We look for the thickness of a film with (11-20) faces that brings the electron affinity of Al2AsP (R3m) to 4.36 eV, within 0.03 eV, using PW91 calculations in GPAW 26.7.0. Relaxation of the structures was done first, with PBEsol. Only the settings 5.9, 9.9, 13.8 and 17.8 Å are available for runs.

At 5.9 Å the first run gives 5.03 eV.

An extreme setting was tried first, and its value is too high. The search therefore moves to the remaining side, starting with 9.9 Å, which yields 4.53 eV.

Not far enough yet. At 13.8 Å, further in the same direction, the result is 4.47 eV.

Right direction, too short a step. Going further, to 17.8 Å, gives 4.36 eV.

The result is close enough to 4.36 eV, and the search is complete after four runs.